To find the pressure that brings the mean nearest-neighbour distance of In2TeSe (P4/mmm) to 3.1052 Å (tolerance 0.0080 Å), we ran a series of MACE-MPA-0 calculations in MACE. Only the settings 0, 1.5, 3 and 6 GPa are accessible in the present set of runs.

Starting from 0 GPa, we obtain 3.1987 Å. At this stage the result was too high. It is known that pressure usually brings the atoms closer together, so 3 GPa was chosen next, giving 3.1096 Å. This lies within the tolerance, and the search for 3.1052 Å ended after two runs.